Search among crystals that contain vanadium for a given density of states near the Fermi level

The task is to find which of 13 crystals that contain vanadium has a density of states near the Fermi level of 0.62 states/eV per atom, within 0.02 states/eV per atom. The density of states near the Fermi level is calculated for one candidate at a time with vdW-DF-C09 in SIESTA. The structures used here are those obtained from a relaxation with PBEsol.

For all candidates, the mean atomic mass is available in advance. The values are as follows.

```
candidate,mean atomic mass (u)
NbVSi3C5 (P3m1),28.82
ZrVSiC (R3m),45.57
VRuBi2O6 (P4/mmm),66.60
TiVSiC (R3m),34.73
VPd4Ge (P-6m2),91.54
VWC2 (R-3m),64.70
VO2 (I4_1/amd),27.65
TaVSiC (R3m),68.00
VSnO4 (Cmmm),38.94
V2N (P-31m),38.63
HfVSiC (R3m),67.38
V2MnFe (P4/mmm),53.17
ZrVRuN3 (P-6),47.54
```

Among crystals that contain vanadium, a higher mean atomic mass has in earlier results mostly gone with a higher density of states near the Fermi level, and the selection is made accordingly.

Starting with HfVSiC, the result was 0.69 states/eV per atom.

The value lies above the target. The next calculation was for VWC2, which has a lower mean atomic mass (64.70 u), and the result was 0.51 states/eV per atom.

The value lies below the target. The next calculation was for VRuBi2O6, which has a higher mean atomic mass (66.60 u), and the result was 0.62 states/eV per atom.

This identifies the crystal in question, and no further candidates were examined.